At which biaxial strain in the (111) plane does the density of MgSe (rock salt) come to 4.18 g/cm³, within 0.01 g/cm³? Calculations with PBE, run in Quantum ESPRESSO, are used to find out. Runs can be carried out at -1.2, 0, +1.2 and +2.4 %, and nowhere in between.

At 0 %, the first calculation gives 4.11 g/cm³. At this stage the result is too low. It is known that stretching a crystal usually lowers its density, so the search moved to -1.2 %, which gave 4.18 g/cm³. This lies within the tolerance, so the search ends here.